# Selecting from crystals that contain magnesium on the basis of formation energy

Using SIESTA at the PBE level, we calculate the formation energy of 12 crystals that contain magnesium one at a time until a value of -0.320 eV/atom, within 0.060 eV/atom, is found. For each candidate, the volume per atom is already available from earlier calculations and is reported below.

| candidate | volume per atom (Å³) |
|---|---|
| LaMg2 (Cmcm) | 28.5 |
| MgCdHg2Te4 (Pm) | 36.3 |
| MgZn2GeO4 (P-42m) | 13.5 |
| Mg5Au (R32) | 20.4 |
| MgHfP2 (R-3m) | 19.0 |
| LiMgSn (half-Heusler) | 22.7 |
| MgPd (CsCl type) | 16.3 |
| Mg3Zn3Hg2Se4S4 (P1) | 25.2 |
| MgHgNF (P3m1) | 16.7 |
| MgSe (rock salt) | 21.4 |
| La2MgIn9 (P-3m1) | 27.4 |
| MgGa2O4 (Imma) | 10.7 |

The choice of candidates is guided by the observation, from earlier results for crystals that contain magnesium, that a larger volume per atom tends to coincide with a higher formation energy. The initial calculation, for MgGa2O4, returns a formation energy of -2.108 eV/atom. As this falls short of the target, a crystal with a larger volume per atom is chosen next: LaMg2, with 28.5 Å³, which gives -0.025 eV/atom. A linear estimate from the last two results suggests that the target corresponds to a volume per atom near 26.0 Å³. The nearest remaining candidate is Mg3Zn3Hg2Se4S4, with 25.2 Å³, which yields -0.832 eV/atom. Joining the two most recent results with a straight line indicates a volume per atom of roughly 27.3 Å³. La2MgIn9, at 27.4 Å³, is the closest remaining choice and returns -0.306 eV/atom. The target is reproduced within the tolerance, and this crystal is accordingly selected.